We have 10 crystals that contain silicon and want the one whose refractive index at 589 nm with excitons is 1.924, within 0.020. Each candidate gets its own G0W0+BSE calculation in VASP 6.6.1, one after another. All crystal structures had been relaxed with PBEsol before these calculations were run. Here is the mean atomic mass for each candidate, known before we start:

| candidate | mean atomic mass (u) |
|---|---|
| ZrSi3O8 (Cmmm) | 25.29 |
| ZrSi5N8 (I-4) | 24.55 |
| TiSi3O8 (Cmmm) | 21.68 |
| Si3SnO8 (Cmmm) | 27.58 |
| Si3GeO8 (Cmmm) | 23.74 |
| HfSi5N8 (I-4) | 30.78 |
| Si3Ge3N8 (R3) | 29.59 |
| SiC2N4 (Pn-3m) | 15.45 |
| Si5GeN8 (I-4) | 23.22 |
| Si5SnN8 (I-4) | 26.51 |

What guides the choice is a trend in earlier results for crystals that contain silicon: where the mean atomic mass is higher, the refractive index at 589 nm with excitons is mostly higher too.

The first candidate is HfSi5N8, with a refractive index at 589 nm with excitons of 2.331.

The value lies above the target. A crystal with a lower mean atomic mass should help, so Si3GeO8 (23.74 u) is next, giving 1.814.

Drawing a straight line through the last two points, the target should sit near a mean atomic mass of 25.24 u. The closest remaining candidate is ZrSi3O8, at 25.29 u, which gives 1.926.

This is the one we wanted, and the search ends after three runs.